**Finding a chosen maximum zone-centre phonon frequency without LO shift in one of the crystals of space group P4_2/mnm that contain oxygen**

Candidates: 9 crystals of space group P4_2/mnm that contain oxygen. Wanted: a maximum zone-centre phonon frequency without LO shift of 756.70 cm⁻¹, tolerance 10.00 cm⁻¹. The maximum zone-centre phonon frequency without LO shift is computed candidate by candidate with PET-MAD-S 1.6 in UPET.

Known bulk moduli from earlier calculations, listed by candidate:

```
candidate  bulk modulus (GPa)
SiO2                   288.94
TiO2                   216.40
ZnO                    137.57
CdO                     95.57
SnO2                   201.46
MgO                    113.82
HfO2                   223.47
ZrO2                   206.17
GeO2                   236.98
```

Among crystals of space group P4_2/mnm that contain oxygen, a higher bulk modulus mostly goes with a higher maximum zone-centre phonon frequency without LO shift. This is known from earlier results. The search uses it to pick candidates. Candidate 1 is TiO2. The calculated maximum zone-centre phonon frequency without LO shift is 781.48 cm⁻¹. The result is above the target. ZrO2 has a lower bulk modulus (206.17 GPa) and is tried next. It gives 774.03 cm⁻¹. That is too high. Next comes a crystal with a lower bulk modulus: SnO2, at 201.46 GPa. It gives 758.69 cm⁻¹. The target was 756.70 cm⁻¹. This crystal meets it. No further candidates are needed.